Which of 12 crystals that contain calcium has a density of 7.4 g/cm³, within 0.2 g/cm³? To find out, the density is calculated for one candidate at a time with PBE in Quantum ESPRESSO. Each candidate's mean atomic mass, known beforehand, appears in the table that follows.

\begin{tabular}{lrr}
\hline
candidate & structure & mean atomic mass (u) \\
\hline
CaHg & CsCl type & 120.33 \\
CaLiTiH6 & F-43m & 11.21 \\
BaCaZrTiO6 & F-43m & 41.25 \\
CaSi & Cmcm & 34.08 \\
CaMnSb2 & I4/mmm & 84.63 \\
CaSi & rock salt & 34.08 \\
CaMgF4 & I4\_1md & 23.40 \\
Ca3HfAs2C & P-6m2 & 65.80 \\
CaCuP & P6\_3/mmc & 44.87 \\
Ca2Hg3Sn & R-3m & 133.44 \\
CaMgTeSe & R3m & 67.74 \\
Ca6Sb2AsN & Fm-3m & 57.29 \\
\hline
\end{tabular}

Earlier results for crystals that contain calcium show that those with a higher mean atomic mass mostly have a higher density as well. This trend guides the choice of which candidate to try next.

The first candidate is BaCaZrTiO6, and its density comes out as 5.1 g/cm³.

Being below the target, the result points toward a higher mean atomic mass, so we calculate CaMgTeSe (67.74 u) and find 4.2 g/cm³.

The calculation for CaMgTeSe goes against the rule of thumb, since the result moved away from the target. Other factors besides the mean atomic mass matter, but we continue the search. Since the value lies below the target, we turn to a crystal with a higher mean atomic mass, namely Ca2Hg3Sn with 133.44 u, and obtain 8.2 g/cm³.

From the last two points, a straight line reaches the target at a mean atomic mass of about 120.30 u. We therefore calculate CaHg, whose mean atomic mass of 120.33 u is closest, and obtain 7.3 g/cm³.

This crystal is therefore the one the search was looking for.